For Al3Pd5 (Pbam), the density depends on the biaxial strain in the (010) plane. The aim is to find the setting that gives 9.23 g/cm³ within a tolerance of 0.02 g/cm³, and MEAM calculations in LAMMPS 22 Jul 2025 are used for this. Calculations can be carried out at the following settings only: -3, -1.5, 0 and +1.5 %.

A first run is made at -1.5 %, and a value of 9.56 g/cm³ is obtained. It is known that stretching a crystal usually lowers its density. With the current value too high, the setting is therefore moved to 0 %, and 9.40 g/cm³ is obtained. A straight line through the last two runs reaches the target at about +1.6 %. The nearest available setting is +1.5 %, which gives 9.23 g/cm³. The target of 9.23 g/cm³ is thus met within the tolerance, and the search is complete after three runs.

In the table that follows, the runs are reproduced in the sequence in which they were carried out.

```
strain (%),density (g/cm³)
-1.5,9.56
0,9.40
1.5,9.23
```